To find which of 11 crystals of four elements reaches a net spin moment per atom of 1.2 μB within 0.1 μB, candidates are calculated in turn with AM05 in VASP. Previous calculations supply the mean nearest-neighbour distance of all candidates, as shown in the table below.

\begin{tabular}{lrr}
\hline
candidate & structure & mean nearest-neighbour distance (Å) \\
\hline
MnFeNiPt & Pmmm & 2.561 \\
In2Co6CN & Fm-3m & 2.044 \\
MnAl2FeSn2 & P-4m2 & 2.561 \\
MnFeNi5Pd & P4/mmm & 2.494 \\
MnFe2NiPt2 & P4/mmm & 2.568 \\
K2FeAuH6 & P4/mmm & 1.901 \\
K2FeAgH6 & P4/mmm & 1.907 \\
K2FeCuH6 & P4/mmm & 1.853 \\
Na2LiFeF6 & P-3m1 & 2.042 \\
Mn2ZnCoGe2 & P-6m2 & 2.434 \\
LiTl2FeF6 & P-3m1 & 2.163 \\
\hline
\end{tabular}

Among crystals of four elements, a larger mean nearest-neighbour distance has mostly gone together with a larger net spin moment per atom in earlier results, and the search uses this as a guide.

For MnFeNiPt, the first candidate, the result is 1.4 μB.

To bring the value down toward the target, we move to a smaller mean nearest-neighbour distance with Mn2ZnCoGe2, whose mean nearest-neighbour distance is 2.434 Å. Its result is 0.9 μB.

Joining the last two results with a straight line points to a mean nearest-neighbour distance of about 2.510 Å. Among those still untried, MnFeNi5Pd (2.494 Å) is nearest, and its result is 1.2 μB.

That value is close enough to the target of 1.2 μB, so this crystal is the one sought.